## Y3C2Br (P-3m1): matching a target volume per atom by adjusting the biaxial strain in the (0001) plane

Using GPAW 26.7.0 with PBEsol, we search for the biaxial strain in the (0001) plane at which Y3C2Br (P-3m1) has a volume per atom of 19.090 Å³, to within 0.040 Å³. Runs can be done at -1.5, -0.75, 0, +0.75 and +1.5 %, but not at any setting in between or beyond.

The first run, at 0 %, gives 18.904 Å³. The value we have is too low, and we know that stretching a crystal usually gives it more volume. That points us to +1.5 %. This run gives 19.311 Å³.

From a straight line through the two latest results, the target should be reached at about +0.69 %. Running at +0.75 %, the nearest option, gives 19.108 Å³. That falls close enough to 19.090 Å³, and the search is done.